**Which biaxial strain in the (010) plane gives LuYTa2O8 (P2) the effective hole mass we want**

Using PBEsol in VASP, we look for the biaxial strain in the (010) plane at which LuYTa2O8 (P2) reaches an effective hole mass of 1.964 mₑ, allowing 0.010 mₑ either way. Only a fixed set of settings is available for runs, namely -2.4, -1.2, 0 and +1.2 %.

The first result, at 0 %, is 1.891 mₑ. That falls short of the target. To see which way to go we need a second run, at +1.2 %, and it gives 1.849 mₑ. A linear estimate from the last two runs gives about −2.1 %. The nearest setting we can use is −2.4 %, and it gives 2.004 mₑ. From a straight line through the last two points, the target should be at roughly −1.5 %. At −1.2 %, the nearest setting, we get 1.940 mₑ. No setting hits the target here. −2.4 % and −1.2 % sit next to each other and their results bracket 1.964 mₑ, yet both miss the tolerance. The nearest one is −1.2 %, at 1.940 mₑ, and interpolating linearly between them puts the target at roughly −1.6 %.